## A search among films with (001) faces for a given net spin moment per atom: progress report

This search covers 9 films with (001) faces. The aim is a net spin moment per atom of 0.274 μB, with a tolerance of 0.050 μB, and the net spin moment per atom is computed with PBEsol in the unnamed code for one candidate at a time. Below are the values of mean nearest-neighbour distance for all candidates, as obtained in earlier calculations.

| candidate | crystal structure | film | mean nearest-neighbour distance (Å) |
|---|---|---|---|
| Zn2CuAs2O8(001) | P-1 | 12.6 Å | 1.7534 |
| Sr2CrO4(001) | I4/mmm | 6.3 Å | 2.1044 |
| Fe2As(001) | P4/nmm | 5.8 Å | 2.4522 |
| MnGaFeAs(001) | P2_1 | 14.1 Å | 2.3717 |
| Fe2MoB4(001) | Immm | 12.5 Å | 1.9334 |
| FeNi(001) | Pmma | 4.3 Å | 2.4032 |
| CoS2(001) | Pa-3 | 5.4 Å | 2.1757 |
| Mn2ZnS3(001) | Immm | 10.7 Å | 2.3885 |
| MnSi(001) | P2_13 | 8.9 Å | 2.3095 |

For films with (001) faces, previous results suggest that the mean nearest-neighbour distance and the net spin moment per atom tend to rise together: a larger mean nearest-neighbour distance mostly means a larger net spin moment per atom. The search makes use of this.

1. We started with CoS2(001), which gives 0.330 μB.
2. That is too high, so the next candidate should have a smaller mean nearest-neighbour distance. We chose Sr2CrO4(001), whose mean nearest-neighbour distance is 2.1044 Å, and it gives 0.281 μB.

This is within the tolerance, so this crystal is the one sought.